# GeSn2N4 (Pm): setting the minimum direct gap by means of the pressure

The question is at which pressure the minimum direct gap of GeSn2N4 (Pm) reaches 0.538 eV, within 0.006 eV. Calculations with PBEsol in the unnamed code provide the answer. Only the settings 0, 2, 4 and 6 GPa can be examined, as the runs are restricted to these values.

Starting at 0 GPa, the calculation gives 0.481 eV. With the first run placed at one end of the range of settings and its result too low, the remaining candidates all lay on one side, and the following run, at 4 GPa, gave 0.576 eV.

A linear estimate based on the two most recent runs places the target near 2.4 GPa, so the next calculation is made at 2 GPa, the closest available setting. It yields 0.537 eV. That result falls within the tolerance, which brought the search to an end.

The complete series of runs, in the order in which it was carried out, is given in the following table.

```
pressure (GPa),minimum direct gap (eV)
0,0.481
4,0.576
2,0.537
```